Searching crystals of two elements for a target formation energy

Which of 12 crystals of two elements has a formation energy of -1.03 eV/atom, within 0.06 eV/atom? The formation energy is calculated for one candidate at a time. The calculations use LDA in SIESTA.

We start from known values. Earlier calculations give the mean nearest-neighbour distance of all candidates, listed here.

| candidate | mean nearest-neighbour distance (Å) |
|---|---|
| In2Sn (antifluorite) | 3.05 |
| HfC (rock salt) | 2.29 |
| AgPd (Pmmn) | 2.72 |
| AlN (WC type) | 2.06 |
| Na2O (rutile) | 2.24 |
| ScSb (rock salt) | 2.88 |
| V2Al (I4/mmm) | 2.53 |
| ZnSe (P6_222) | 2.45 |
| PbSe (Cmcm) | 2.84 |
| TaTe2 (C2/m) | 2.72 |
| ZrO2 (C2/m) | 1.99 |
| SiGe (P3m1) | 2.39 |

Among crystals of two elements, a larger mean nearest-neighbour distance mostly goes with a higher formation energy. Earlier results show this. We use it to pick the next candidate. ZrO2 is calculated first. The result is -3.81 eV/atom. The value is too low. The next crystal, ScSb, has a larger mean nearest-neighbour distance: 2.88 Å. It gives -1.03 eV/atom. The value lies within the tolerance. The crystal we wanted has been found.